# Target minimum direct gap within crystals that contain tellurium

Goal: find which of 12 crystals that contain tellurium has a minimum direct gap of 1.55 eV, within 0.06 eV. We calculate the minimum direct gap one candidate at a time with PBE in FLEUR. Structures come from an earlier relaxation with PBEsol.

The mean atomic mass of each candidate is already known:

<table>
<tr><th>candidate</th><th>structure</th><th>mean atomic mass (u)</th></tr>
<tr><td>Mg2TeS</td><td>P-4m2</td><td>52.07</td></tr>
<tr><td>SnPbTe2</td><td>P4/nmm</td><td>145.28</td></tr>
<tr><td>Mg2HgTe2Se</td><td>I-4m2</td><td>97.23</td></tr>
<tr><td>Pb2TeSe</td><td>P3m1</td><td>155.24</td></tr>
<tr><td>TaCu3Te4</td><td>P-43m</td><td>110.25</td></tr>
<tr><td>RbBiTe2</td><td>P6_3/mmc</td><td>137.41</td></tr>
<tr><td>SrAl2Te4</td><td>I422</td><td>93.14</td></tr>
<tr><td>Pb5TeSe4</td><td>C2/m</td><td>147.95</td></tr>
<tr><td>MgCdTe2</td><td>P3m1</td><td>97.98</td></tr>
<tr><td>CdPb2Te2Se</td><td>P3m1</td><td>143.50</td></tr>
<tr><td>KAgTe</td><td>P4/nmm</td><td>91.52</td></tr>
<tr><td>Mg3Te2Se</td><td>P3m1</td><td>67.85</td></tr>
</table>

For crystals that contain tellurium, past results show mean atomic mass and minimum direct gap mostly moving in opposite directions: a higher mean atomic mass, a smaller minimum direct gap. That steers the search. RbBiTe2 goes first and gives 1.35 eV. Below target. Next is TaCu3Te4, with a lower mean atomic mass (110.25 u). Result: 1.58 eV. That settles it: this is the crystal we were looking for.